Which of 11 films that contain nitrogen has an ionisation energy of 6.470 eV, within 0.090 eV? Candidates were calculated one at a time with HSE06@PBE in GPAW 26.7.0. The crystal structures had been relaxed with PBE beforehand.

The table below lists the band gap of each candidate, taken from earlier calculations.

\begin{tabular}{lrrr}
\hline
candidate & crystal structure & film & band gap (eV) \\
\hline
LuN(001) & rock salt & 4.7 Å & 1.710 \\
AlN(10-10) & wurtzite & 10.9 Å & 3.856 \\
YInN2(100) & P4/nmm & 6.9 Å & 1.109 \\
Al5P4N(100) & Imm2 & 3.7 Å & 2.914 \\
Al2InN3(11-20) & – & 10 Å, In at the surface & 2.157 \\
Si2N2O(010) & Cmc2\_1 & 8.3 Å & 4.415 \\
MgSiN2(11-20) & P3m1 & 7.8 Å & 2.976 \\
B2PN(11-20) & P3m1 & 5.8 Å & 1.605 \\
AlGa2P2N(010) & – & 7 Å, P at the surface & 2.547 \\
Al5GaN6(10-10) & P31m & 9.4 Å & 4.032 \\
GaInN2(100) & Pmn2\_1 & 8.5 Å & 1.667 \\
\hline
\end{tabular}

The choice was guided by earlier results for films that contain nitrogen, in which a larger band gap mostly went with a higher ionisation energy.

For MgSiN2(11-20), the first candidate, the ionisation energy came out as 5.743 eV. Too low, so the search moved to a larger band gap, choosing AlN(10-10) at 3.856 eV. It gave 6.545 eV. This crystal met the target within the tolerance, so the search ended here.